Finding the biaxial strain in the (001) plane at which W2O5 (Cmmm) reaches the wanted volume per atom

The question here is at which biaxial strain in the (001) plane the volume per atom of W2O5 (Cmmm) reaches 13.313 Å³, within 0.020 Å³. I answered it with rev-vdW-DF2 calculations in VASP. I should say that runs are possible at -0.5, 0, +0.5 and +1 % and at nothing in between.

The first run was at 0 %, with a result of 13.052 Å³. Up to now the value is too low. It is known that stretching a crystal usually gives it more volume. Following that, the search moves on to +0.5 %, where the result is 13.179 Å³. The linear estimate from the two latest runs is about +1.03 %. At +1 %, the nearest setting available, the result was 13.306 Å³. That meets the target within the tolerance, so there was no need to go further. In all, the search used three runs.

The table below lists every run from the steps above, in the order they were done.

```
strain (%)  volume per atom (Å³)
0                         13.052
0.5                       13.179
1                         13.306
```